**The share of Si replaced by Ti at which SiO2 (P6_3/mmc) reaches a given lattice parameter c**

At what share of Si replaced by Ti does the lattice parameter c of SiO2 (P6_3/mmc) come to 9.6007 Å, within 0.0500 Å? This is answered by calculations with PBEsol, carried out in VASP. The settings covered by the runs are 0, 25, 50, 75 and 100 %. No other settings can be checked with this data.

The search starts at 50 %, where the result is 9.1210 Å. That is too low, but one result alone does not tell which way to move. So the next run is at 100 %, which gives 9.6223 Å.

The result is within the tolerance, so the search stops here. Interpolated between the runs, the point where the value is exactly 9.6007 Å lies at about 97.8 %.